## Searching among crystals that contain silicon for a crystal with a chosen minimum optical phonon frequency

Among 10 crystals that contain silicon, one with a minimum optical phonon frequency of 182 cm⁻¹ within 6 cm⁻¹ is sought. The calculations use r2SCAN in GPAW, one candidate at a time.

Earlier calculations already provide volume per atom for all candidates, summarised in this table.

| candidate | structure | volume per atom (Å³) |
|---|---|---|
| SiGe7 | P-4m2 | 22.5 |
| SiGe2Sn | I-42d | 24.7 |
| NaSr2SiI | P4mm | 43.5 |
| Si2Ge | P-3m1 | 21.0 |
| SiGe5 | I-4m2 | 22.4 |
| Si3Ge | P2/m | 20.8 |
| K2CdSiS4 | I-42m | 27.9 |
| IrSi2 | fluorite | 15.3 |
| Si3Ge | R-3m | 22.2 |
| CaSi | Cmcm | 23.8 |

For crystals that contain silicon, earlier results indicate that minimum optical phonon frequency mostly falls where volume per atom is larger. The search uses this to pick candidates.

1. A first calculation on SiGe7 yields 75 cm⁻¹.
2. Since the result is too low, IrSi2 is chosen next for its smaller volume per atom of 15.3 Å³, and it gives 265 cm⁻¹.
3. Next, Si3Ge (P2/m) is chosen, since its volume per atom of 20.8 Å³ lies nearest to the 18.4 Å³ given by a straight line through the last two results. It gives 88 cm⁻¹.

Closest so far is IrSi2, at 265 cm⁻¹. Based on the results and the search rule, the wanted volume per atom lies between 15.3 Å³ and 20.8 Å³, but none of the candidates still untried falls there. The search is therefore closed without a match.